## Matching a set estimated Vickers hardness across crystals of space group Imm2

This entry searches 10 crystals of space group Imm2 for an estimated Vickers hardness of 6.5 GPa. A deviation of 0.1 GPa is accepted. Each candidate is calculated in turn with PET-MAD-S 1.6+D3(BJ) in UPET. Earlier calculations provide the formation energy for all candidates. The table gives them.

```
candidate     formation energy (eV/atom)
In3SbAsP                         -0.2804
Ga2InSb3                         -0.2018
In5As3P2                         -0.3630
Al2Ga3Sb3As2                     -0.3007
AlGa2Sb2As                       -0.2921
Al3SbAsP                         -0.4614
Ga3SbAsP                         -0.3471
Al5As3P2                         -0.6409
Al4GaAs5                         -0.5655
Al2GaIn2Sb5                      -0.2041
```

For crystals of space group Imm2, the formation energy and the estimated Vickers hardness tend to move in opposite directions. A higher formation energy usually means a lower estimated Vickers hardness. The search uses this pattern. The calculation for Al2Ga3Sb3As2 comes first. Its estimated Vickers hardness is 5.1 GPa. The target is higher. Hence Al4GaAs5 is tried, whose formation energy is lower at -0.5655 eV/atom. Its value is 6.1 GPa. The value is too low. The search moves to a lower formation energy. For Al5As3P2, with -0.6409 eV/atom, the result is 6.5 GPa. With this result the search is complete after three runs. This crystal is the answer.